## Which biaxial strain in the (110) plane gives KLaSn2O6 (P4/mmm) the minimum direct gap we want

Here's the question. At what biaxial strain in the (110) plane does the minimum direct gap of KLaSn2O6 (P4/mmm) reach 1.37 eV, within 0.03 eV? We answer it with PBE calculations in SIESTA. We can't pick any setting we like. We can run at -1, 0, +1 and +2 %, and only there.

The first run is at 0 %, and it gives 1.56 eV. The value is too high. To see which way it moves, we need a second run. At -1 % it's 1.69 eV. Draw a straight line through the last two runs. It hits the target at about +1.5 %. The nearest setting we can use is +1 %. There we get 1.38 eV. That is close enough to 1.37 eV. The search is done after three runs.